## Search over strain along [1-100] under uniaxial stress for the target volume per atom of AlGa2BAs4 (P3m1)

At which strain along [1-100] under uniaxial stress does the volume per atom of AlGa2BAs4 (P3m1) reach 20.112 Å³, within 0.030 Å³? We answer this with PBEsol calculations in the unnamed plane-wave code. We can run calculations only at -4.5, -3, -1.5 and 0 %.

The search begins at 0 %, with a result of 20.382 Å³. Because stretching a crystal usually gives it more volume, a result that is too high points to −1.5 % as the next setting. That run gives 20.218 Å³. A linear estimate from the last two runs puts the target near −2.5 %. We run at −3 %, the closest available setting, and obtain 20.049 Å³. Between −3 % and −1.5 % there is no further setting, and the target of 20.112 Å³ sits between their results. Neither is within the tolerance. The search reports −3 % as the closest, at 20.049 Å³, and estimates by a straight line that the target lies near −2.4 %.

The following table collects every run from this report in the order of execution.

| strain (%) | volume per atom (Å³) |
|---|---|
| 0 | 20.382 |
| −1.5 | 20.218 |
| −3 | 20.049 |